# Picking one of the single layers by its work function

Which of these 10 single layers has a work function of 5.967 eV, within 0.060 eV? To find out, I calculate the work function for one candidate at a time with PBE in GPAW 26.7.0. Earlier calculations give the mean nearest-neighbour distance for every candidate, as follows:

| candidate | mean nearest-neighbour distance (Å) |
|---|---|
| VSbSe4 | 2.5689 |
| TaNbW2S8 | 2.4341 |
| NbSO | 2.2230 |
| TaFeSe4 | 2.4601 |
| GeSnTeSeS2 | 2.5754 |
| ZrTiSb2Br2 | 2.7233 |
| WTe2 | 2.7359 |
| NiTe | 2.5008 |
| CuSe | 2.4510 |
| ReWTe4 | 2.7051 |

The choice was guided by earlier results for single layers, where those with a larger mean nearest-neighbour distance mostly had a smaller work function.

Starting with VSbSe4, the result was 5.441 eV. The value is too low, so the next choice was TaNbW2S8, whose mean nearest-neighbour distance is smaller at 2.4341 Å. It came out at 5.928 eV. Since that is close enough to 5.967 eV, this crystal is the one the search was meant to find, and the search ends after two runs.